The question is which biaxial strain in the (110) plane brings the density of Ga2BiAs (P-4m2) to 6.231 g/cm³, within 0.006 g/cm³. Calculations with SevenNet-0 in SevenNet answer it. The available settings are limited to -2.25, -1.5, -0.75 and 0 %.

Run 1 at -1.5 % yields 6.271 g/cm³.

The last result was too high. Given that stretching a crystal usually lowers its density, -0.75 % is chosen next. It yields 6.235 g/cm³. This meets the target of 6.231 g/cm³ within tolerance, so no further runs are needed.